## Screening crystals of space group Imm2 that contain nitrogen by mean nearest-neighbour distance

This search goes through 10 crystals of space group Imm2 that contain nitrogen for a mean nearest-neighbour distance of 1.6540 Å, within 0.0200 Å. rev-vdW-DF2 calculations in CP2K treat one candidate at a time.

Candidates with their known mean atomic mass:

| candidate | mean atomic mass (u) |
|---|---|
| ZrHfTiN3 | 60 |
| ZrHf4CN4 | 87 |
| GaIn2N3 | 57 |
| P3N5 | 20 |
| AlIn4AsN4 | 62 |
| Ga2InN3 | 49 |
| B2SbN | 39 |
| B3AsN2 | 23 |
| ZrHfNbN3 | 67 |
| ZrHf4C4N | 87 |

For crystals of space group Imm2 that contain nitrogen, earlier results link a higher mean atomic mass to a larger mean nearest-neighbour distance in most cases, which helps pick the next candidate.

First: GaIn2N3. Result: 2.0461 Å. Above the target. B3AsN2 has a lower mean atomic mass, 23 u, and gives 1.6677 Å. A match. Search finished after two runs.